I looked for the strain along [11-20] under uniaxial stress at which the density of Zn2SeS (P3m1) comes to 4.574 g/cm³, within 0.006 g/cm³, using PET-OMat-S in UPET 0.3.1. We can only run the calculations at -1.5, 0, +1.5 and +3 %.

Run one, at 0 %: 4.585 g/cm³. The value so far is too high. Since stretching a crystal usually lowers its density, the next run was +3 %, which gave 4.528 g/cm³. With the target between the results at 0 % and +3 %, the next setting is +1.5 %, giving 4.555 g/cm³. There is no setting that meets 4.574 g/cm³ within the tolerance. The results for the neighbouring settings 0 % and +1.5 % lie on either side of it, and neither is close enough. 0 % is the closer one, at 4.585 g/cm³. Joining the two results with a straight line gives about +0.6 % for the target.